Tuning the mean nearest-neighbour distance of Mg3ZnTe4 (P-43m) by biaxial strain in the (111) plane

Goal: a mean nearest-neighbour distance of 2.746 Å (within 0.001 Å) for Mg3ZnTe4 (P-43m), reached by changing the biaxial strain in the (111) plane. Calculations were done with MS1 in VASP. Calculations could be set up at 0, +1.5, +3 and +4.5 % and at no other settings.

The search began at 0 %. The result was 2.726 Å. Because stretching a crystal usually moves its atoms apart and the last result was too low, the next setting followed directly: +1.5 %. Its run gave 2.735 Å. A straight line through the last two runs reached the target at about +3.3 %. The nearest available setting was +3 %, which gave 2.746 Å. The value was within the tolerance, so we stopped after three runs.